**A crystal with a chosen elastic constant C11 among crystals that contain carbon**

The goal here is to find, among 12 crystals that contain carbon, one with an elastic constant C11 of 298 GPa, within 10 GPa. Candidates were calculated one after another with GFN1-xTB in tblite 0.8.0. Below, each candidate is listed with its mean nearest-neighbour distance as found in earlier calculations.

```
candidate,structure,mean nearest-neighbour distance (Å)
Ti2C,Fd-3m,2.128
GeSnC8,R3m,1.642
TiSi3C4,P-4m2,1.920
TaSi5C6,P31m,1.947
ZrV3C4,Pm-3m,2.127
SiGeC6,P-4m2,1.705
Ti3SiC4,P-43m,1.922
SiC7,P-43m,1.636
Si4GeC5,I-4m2,1.944
HfSi3C4,P3m1,1.955
Si5CN8,R-3m,1.818
V4CN3,Pm-3m,2.035
```

Within crystals that contain carbon, the mean nearest-neighbour distance and the elastic constant C11 have mostly moved in opposite directions in earlier results: a larger mean nearest-neighbour distance, a lower elastic constant C11. That helps decide where to look.

First in line is SiC7. Its elastic constant C11 is 677 GPa. Too high, so we looked for a larger mean nearest-neighbour distance. The choice is Ti2C, whose mean nearest-neighbour distance is 2.128 Å, and the result is 305 GPa. That settles it. This crystal is the one looked for, after two runs in total.